## Screening crystals of three elements by formation energy

Which of the 15 crystals of three elements has a formation energy of -1.57 eV/atom, within 0.06 eV/atom, is found by calculating candidates in turn with PBEsol in the unnamed plane-wave code.

The mean atomic mass is already known for each candidate and is listed below.

```json
[
  {"candidate": "ZrNbN2", "structure": "P-6m2", "mean atomic mass (u)": 53.04},
  {"candidate": "GaPd2Sb", "structure": "Pmn2_1", "mean atomic mass (u)": 101.08},
  {"candidate": "Y2Sc2Si3", "structure": "P-6m2", "mean atomic mass (u)": 50.28},
  {"candidate": "TiNbMo2", "structure": "P2/m", "mean atomic mass (u)": 83.17},
  {"candidate": "AlCu6Rh", "structure": "P-6m2", "mean atomic mass (u)": 63.90},
  {"candidate": "In2CuAg", "structure": "Pmm2", "mean atomic mass (u)": 100.26},
  {"candidate": "AlAuS2", "structure": "P3m1", "mean atomic mass (u)": 72.02},
  {"candidate": "Sc3GaN4", "structure": "P4/mmm", "mean atomic mass (u)": 32.58},
  {"candidate": "Zr3TaC4", "structure": "Pm-3m", "mean atomic mass (u)": 62.83},
  {"candidate": "Co3Pd2Si10", "structure": "C2/m", "mean atomic mass (u)": 44.70},
  {"candidate": "Nb2AlC", "structure": "R-3m", "mean atomic mass (u)": 56.20},
  {"candidate": "TiMoGe4", "structure": "P4/mmm", "mean atomic mass (u)": 72.39},
  {"candidate": "ZrTaV4", "structure": "I2_12_12_1", "mean atomic mass (u)": 79.32},
  {"candidate": "K3In3Bi2", "structure": "P-6m2", "mean atomic mass (u)": 109.96},
  {"candidate": "Ti3Ni2Mo", "structure": "P4/mmm", "mean atomic mass (u)": 59.49}
]
```

The choice is guided by earlier results for crystals of three elements: in these, a higher mean atomic mass mostly comes with a higher formation energy.

1. First candidate: AlAuS2, with -0.60 eV/atom.
2. Since the value exceeds the target, we move to a lower mean atomic mass and take Sc3GaN4, whose mean atomic mass is 32.58 u. The result is -1.55 eV/atom.

The tolerance is met, and the search ends with this crystal.